We calculate the band gap of 9 crystals of space group P-4m2 one by one with revPBE in PySCF until one lands within 0.03 eV of 0.88 eV. These calculations use structures previously relaxed with PBE. We have the mean atomic mass for all candidates in advance, as listed here.

```
candidate	mean atomic mass (u)
GaAlSb2	85.1
AlInP2	50.9
GaAlP2	39.7
LuNbO4	55.3
SiSnC2	42.7
GaAlAs2	61.6
Al2SbAs	62.7
LaNbO4	49.3
Al2GaInP4	45.3
```

Earlier results show a trend within crystals of space group P-4m2. A higher mean atomic mass mostly comes with a smaller band gap, which points to the next candidate. We start with Al2GaInP4, which gives 1.67 eV. The result exceeds the target. We move to a higher mean atomic mass and take Al2SbAs (62.7 u), which yields 0.83 eV. Fitting a straight line to the last two points gives a mean atomic mass of roughly 61.7 u. Of the remaining crystals, GaAlAs2 comes closest at 61.6 u. It yields 0.90 eV. That result matches the target within the tolerance, and this crystal is the one the search looks for.